The question for P4SeS5 (Cm) is which pressure puts its volume per atom at 17.71 Å³, allowing 0.05 Å³ either way. We find out with LDA calculations in CP2K. The settings available for the runs were 0, 0.5, 1 and 2 GPa, and no others.

At 0 GPa, the first calculation gives 18.27 Å³. The value so far is too high. Since pressure lowers the volume per atom, the next setting should lie on the side that corrects this, so we try 0.5 GPa, which gives 17.98 Å³. The straight line through the last two points meets the target at roughly 0.97 GPa. At 1 GPa, the closest available setting, the result is 17.73 Å³. The result at 1 GPa, 17.73 Å³, is close enough to 17.71 Å³, and the search ends after three runs.

The runs discussed so far are summarised below in the order in which they were performed.

| pressure (GPa) | volume per atom (Å³) |
|---|---|
| 0 | 18.27 |
| 0.5 | 17.98 |
| 1 | 17.73 |